Among 11 crystals of three elements, one with a longitudinal speed of sound of 5.88 km/s (tolerance 0.10 km/s) is wanted. Candidates are calculated singly with MACE-MPA-0 in MACE 0.3.16.

Known values of volume per atom from earlier calculations are collected here for all candidates.

```
candidate         structure  volume per atom (Å³)
NbPbO3     cubic perovskite                 13.95
In6As5N                P31m                 26.71
CeNO4                  Cmcm                 17.28
Hf3WO8                 C2/m                 12.69
LaNiPd4                Cmmm                 18.17
CdGeN2                  R3m                 14.10
CaZrSi2                Amm2                 19.89
MgScAu6               P-3m1                 18.19
Y2In3N5                R-3m                 13.77
CoNiB2               P2_1/m                  7.90
Li6CS                 P-6m2                 12.05
```

Earlier results for crystals of three elements show that those with a larger volume per atom mostly have a lower longitudinal speed of sound. This guides the choice of the next candidate.

The search begins with LaNiPd4, whose longitudinal speed of sound is 4.34 km/s.

Below the target, so the search turns to a smaller volume per atom. Li6CS, at 12.05 Å³, yields 6.90 km/s.

A straight line through the last two results puts the target at a volume per atom of about 14.49 Å³. Of the remaining candidates, CdGeN2 comes nearest (14.10 Å³) and gives 5.16 km/s.

The last two results, on a straight line, reach the target at a volume per atom of about 13.25 Å³. We take Y2In3N5 (13.77 Å³), the nearest remaining, and get 5.82 km/s.

This crystal matches the target of 5.88 km/s, and the search ends after four runs.